**Cu3AsS4 (P-43m): setting the formation energy by adjusting the share of S replaced by Se**

To find the share of S replaced by Se at which Cu3AsS4 (P-43m) has a formation energy of -0.245 eV/atom (within 0.008 eV/atom), I did a series of r2SCAN+D4 runs with the unnamed code. The set-up only allows runs at 0, 25, 50, 75 and 100 %, so I can't check any intermediate values.

I started at 100 %, which gave -0.175 eV/atom. The first run used a setting at one end of the range, and its result was too high. That leaves only the settings on one side, so I tried 75 % next, which gave -0.209 eV/atom. Fitting a straight line to the last two runs points to about 49 %. The run at 50 %, as close to that as the settings allow, gave -0.245 eV/atom. That falls within the tolerance, so no further runs were needed.